Screening crystals of space group P6_3/mmc for a target density

Which of 17 crystals of space group P6_3/mmc has a density of 4.456 g/cm³, to within 0.300 g/cm³? To answer this, candidates are calculated one after another with WC, using SIESTA 5.4.2.

Each candidate's mean atomic mass, known beforehand, is given in the following table.

```json
[
  {"candidate": "Si", "mean atomic mass (u)": 28.1},
  {"candidate": "MoAs", "mean atomic mass (u)": 85.4},
  {"candidate": "AlInO3", "mean atomic mass (u)": 38.0},
  {"candidate": "ZrNi2Sn", "mean atomic mass (u)": 81.8},
  {"candidate": "InTlS2", "mean atomic mass (u)": 95.8},
  {"candidate": "Hf2InC", "mean atomic mass (u)": 121.0},
  {"candidate": "Ti4AlN3", "mean atomic mass (u)": 32.6},
  {"candidate": "LiLaO2", "mean atomic mass (u)": 44.5},
  {"candidate": "MoN", "mean atomic mass (u)": 55.0},
  {"candidate": "Ba3AgN", "mean atomic mass (u)": 106.8},
  {"candidate": "CuSe", "mean atomic mass (u)": 71.3},
  {"candidate": "SnO2", "mean atomic mass (u)": 50.2},
  {"candidate": "TiMoN2", "mean atomic mass (u)": 43.0},
  {"candidate": "MoP", "mean atomic mass (u)": 63.5},
  {"candidate": "LaAgO2", "mean atomic mass (u)": 69.7},
  {"candidate": "LiNbO2", "mean atomic mass (u)": 33.0},
  {"candidate": "Ti3AlC2", "mean atomic mass (u)": 32.4}
]
```

The choice among the candidates draws on earlier results for crystals of space group P6_3/mmc, in which those with a higher mean atomic mass mostly also have a higher density. The first candidate is MoAs, whose density comes out as 8.774 g/cm³. The last result is too high, so a crystal with a lower mean atomic mass was taken next: LiNbO2, with a mean atomic mass of 33.0 u. It gave 5.743 g/cm³. Because the result is too high, a candidate with a lower mean atomic mass followed, namely Si with 28.1 u. The calculated value is 2.289 g/cm³. Since the value falls short of the target, the next candidate was chosen with a higher mean atomic mass. This is Ti4AlN3, at 32.6 u, and the result was 4.840 g/cm³. Since the value exceeds the target, the next candidate was chosen with a lower mean atomic mass. This is Ti3AlC2, at 32.4 u, and the result was 4.289 g/cm³. As this agrees with the target of 4.456 g/cm³, the crystal in question is the one sought, found after five runs.